**A target band gap among crystals of space group P3m1**

One of 10 crystals of space group P3m1 is to be found whose band gap is 1.53 eV, to within 0.07 eV. r2SCAN+D3(BJ) calculations in GPAW treat one candidate at a time. The crystal structures were relaxed beforehand with PBEsol. Known beforehand is the mean atomic mass of every candidate:

| candidate | mean atomic mass (u) |
|---|---|
| AlGaIn2As4 | 78.3 |
| MgBeCdS3 | 40.3 |
| Al2SbAs | 62.7 |
| AlGaInP3 | 50.7 |
| Al3AsP2 | 36.3 |
| HgZnTe2 | 130.3 |
| MgZnHgS3 | 64.4 |
| Ga2SbAs | 84.0 |
| ZnCdO2 | 52.4 |
| In2SbAs | 106.6 |

In earlier results for crystals of space group P3m1, mean atomic masses and band gaps mostly move in opposite directions. A higher mean atomic mass thus suggests a smaller band gap.

AlGaIn2As4 is calculated first and gives 0.37 eV. To raise the result, the next crystal has a lower mean atomic mass: MgBeCdS3, 40.3 u, giving 2.70 eV. A straight line through the last two results puts the target at a mean atomic mass of about 59.4 u. Of those left, Al2SbAs (62.7 u) is nearest and gives 0.78 eV. The last two results give a linear estimate of about 54.0 u for the mean atomic mass. Among the rest, ZnCdO2 (52.4 u) is nearest. It gives 0.39 eV. ZnCdO2 moved the result away from the target, against the rule of thumb. So mean atomic mass is not all that counts. The search continues. Since the value is too low, the next candidate has a lower mean atomic mass: AlGaInP3, with 50.7 u. Result: 1.55 eV. With this result the target 1.53 eV is met, and this crystal is the answer.